**A crystal of the required density among crystals that contain platinum**

The target was a density of 18.22 g/cm³, with a tolerance of 0.30 g/cm³, and the candidates were 12 crystals that contain platinum. Each run used PBE in VASP and covered a single candidate. We already had the mean atomic mass for all candidates, as shown in the table.

| candidate | mean atomic mass (u) |
|---|---|
| MnPtO2 (P4/mmm) | 70.50 |
| NiPtSi (P6_3/mmc) | 93.95 |
| Fe2CoNi2Pt5 (P4mm) | 126.34 |
| GaPt6Bi (P4/mmm) | 181.15 |
| CuPt3 (Pmmm) | 162.20 |
| Fe8Co7Pt (P4/mmm) | 65.90 |
| Pt7IrSi6Ge2 (Pm) | 116.97 |
| CePtBi (half-Heusler) | 181.39 |
| Ni2PtSi (Pmm2) | 85.14 |
| Fe4Co3Pt (Cmmm) | 74.41 |
| AlAuPt10As2 (Pmmm) | 166.04 |
| Au6Pt6W3Mo (I4mm) | 187.49 |

For crystals that contain platinum, earlier results indicated that a higher mean atomic mass mostly went with a higher density. We used this to choose among the candidates.

For the first candidate, NiPtSi, the calculation gave 12.14 g/cm³. The value lay below the target, so the search moved to a higher mean atomic mass. For GaPt6Bi, with 181.15 u, the calculation gave 17.99 g/cm³. The result was within the tolerance of the target, which identified this crystal as the one sought.